This search looks for the biaxial strain in the (110) plane that gives PbO (P4/nmm) a band gap of 1.30 eV, within 0.02 eV. All runs use LDA in SIESTA. Runs can only be done at the following settings: -1.5, 0, +1.5 and +3 %.

The first result, at 0 %, is 1.06 eV. The value is too low, but one run does not show the direction. We try +1.5 % next and get 1.17 eV. A linear estimate from the last two runs gives about +3.3 %. The nearest setting we can use is +3 %, and it gives 1.29 eV. With that, the result is inside the tolerance and no further runs are needed.